**Crystals of two elements: screening for a target Debye temperature**

The task is to find which of 10 crystals of two elements has a Debye temperature of 274.65 K, within 7.00 K. The Debye temperature is calculated for one candidate at a time with SevenNet-0 in SevenNet 0.13.0. The following table gives the known mean atomic mass of each candidate.

| candidate | structure | mean atomic mass (u) |
|---|---|---|
| TaFe2 | cubic Laves | 97.5 |
| Co5Pd3 | Amm2 | 76.7 |
| Cu4Ag5 | I4/mmm | 88.2 |
| NiPd3 | Cu3Au type | 94.5 |
| ZrN | rock salt | 52.6 |
| TaW6 | C2/m | 183.4 |
| Ta3Mo2 | R-3m | 146.9 |
| CuIr | P-3m1 | 127.9 |
| Nb2C | CdI2 type | 65.9 |
| SiGe9 | R3m | 68.2 |

Earlier results for crystals of two elements show that those with a higher mean atomic mass mostly have a lower Debye temperature. This trend guides the choice of candidates here.

1. The first calculation, for ZrN, yielded 548.41 K.
2. As the value is too high, the search moved to a higher mean atomic mass, choosing Ta3Mo2 (146.9 u). The calculation gave 204.21 K.
3. Drawing a straight line through the previous two results pointed to a mean atomic mass of about 127.6 u. Among those left, CuIr (127.9 u) was closest. Its result was 273.84 K.

This identifies the crystal in question, and no further candidates were examined.